Task: find the share of Se replaced by Te at which PtSeS (single layer) has a mean nearest-neighbour distance of 2.425 Å, within 0.004 Å. The runs use PBEsol in VASP 6.6.1. Runs are possible only at 0, 25, 50, 75 and 100 %.

Start at 25 %. The result is 2.444 Å. The value is above the target. The direction is not yet known. A second run at 50 % gives 2.462 Å. The last step made things worse. So the next setting is 0 %, on the opposite side. There we get 2.426 Å. The result is close enough to 2.425 Å. The search ends after three runs.